The question is which share of O replaced by S brings the mean nearest-neighbour distance of ZnO (rock salt) to 2.147 Å, within 0.020 Å. Calculations with PBEsol in Quantum ESPRESSO answer it. Runs are possible only at 0, 25, 50, 75 and 100 %.

The search starts at 25 %. The result is 2.243 Å. That is too high. The direction is not yet clear, so a second run follows at 50 %. It gives 2.293 Å. That step led away from the target. A run on the other side, at 0 %, gives 2.133 Å. The result lies within the tolerance. No further runs are needed.